Setting the lattice parameter a of Al3GaIn2Sb6 (Cm) through the choice of share of Sb replaced by As

The aim is the share of Sb replaced by As that brings the lattice parameter a of Al3GaIn2Sb6 (Cm) to 14.2311 Å, within 0.1000 Å. Calculations with r2SCAN in VASP answer this. Computations were restricted to 0, 16.7, 66.7, 83.3 and 100 %.

Starting at 16.7 %, the result is 14.5368 Å. The result is above the target. To find the direction, a second run is made at 83.3 %, which gives 13.8232 Å. A straight line through the last two runs reaches the target at about 45 %. The nearest available setting, 66.7 %, gives 13.9798 Å. The search ends without a match: 16.7 % and 66.7 % are adjacent settings whose results bracket 14.2311 Å, but both lie outside the tolerance. 66.7 % comes closest, at 13.9798 Å, and a straight line between the two results meets the target near 44 %.